For CaTiMoO6 (P312), I searched for the strain along [0001] under uniaxial stress that brings the transverse strain to 0.17 % ± 0.03 %. All runs used PBE in CP2K. My runs are restricted to a fixed set of settings, namely -2, -1, +1 and +2 %.

I began with a run at +1 %, which gave -0.15 %. At this point the result is too low. I know that a crystal that is stretched in one direction usually shrinks across it, so the next setting to try is -1 %. It gave 0.15 %. The result lies within the tolerance of the target, so no further runs are needed.